# ZrCo6Si3Ge3 (P-6m2): matching a target density by varying the pressure

The task was to set the pressure so that ZrCo6Si3Ge3 (P-6m2) had a density of 7.90 g/cm³, within 0.01 g/cm³. Calculations with PBEsol in Quantum ESPRESSO answered it. Runs were possible only at 0, 1.5, 3 and 6 GPa.

We started at 0 GPa. The result was 7.79 g/cm³. So far the result was too low. It is known that pressure raises the density. That pointed to 3 GPa as the next setting. The run gave 7.90 g/cm³. That fell within the tolerance. No further run was needed.